## Screening of crystals that contain indium for a target longitudinal speed of sound

To identify a crystal with a longitudinal speed of sound of 5.992 km/s (tolerance 0.100 km/s) among 12 crystals that contain indium, candidates were calculated sequentially with PET-OMat-S+D3(BJ) in UPET.

Values of volume per atom for each candidate, from earlier calculations, are listed below.

<table>
<tr><th>candidate</th><th>structure</th><th>volume per atom (Å³)</th></tr>
<tr><td>AlGa2In2P5</td><td>C2</td><td>22.212</td></tr>
<tr><td>VInC2</td><td>P6_3mc</td><td>13.788</td></tr>
<tr><td>In4As3P</td><td>R3m</td><td>27.815</td></tr>
<tr><td>Al2Ga9InN12</td><td>P31m</td><td>11.625</td></tr>
<tr><td>Ga5InSb6</td><td>P3m1</td><td>29.856</td></tr>
<tr><td>In7Sb3As3P</td><td>P1</td><td>30.711</td></tr>
<tr><td>InBSbP</td><td>R3m</td><td>21.580</td></tr>
<tr><td>Ga4In4Sb4As3P</td><td>P3m1</td><td>28.305</td></tr>
<tr><td>In5As3P2</td><td>C2</td><td>27.320</td></tr>
<tr><td>In4Sb3P</td><td>P-43m</td><td>32.557</td></tr>
<tr><td>AlGa3In2N6</td><td>P31m</td><td>12.614</td></tr>
<tr><td>Al2InAs2P</td><td>I-4m2</td><td>23.560</td></tr>
</table>

In earlier results for crystals that contain indium, volume per atom and longitudinal speed of sound mostly change in opposite directions. Candidates are chosen accordingly.

1. Ga5InSb6 is calculated first and gives 3.839 km/s.
2. Since the value is below the target, VInC2 is chosen next for its smaller volume per atom of 13.788 Å³. It yields 5.939 km/s.

This crystal is the one sought, and the search ends.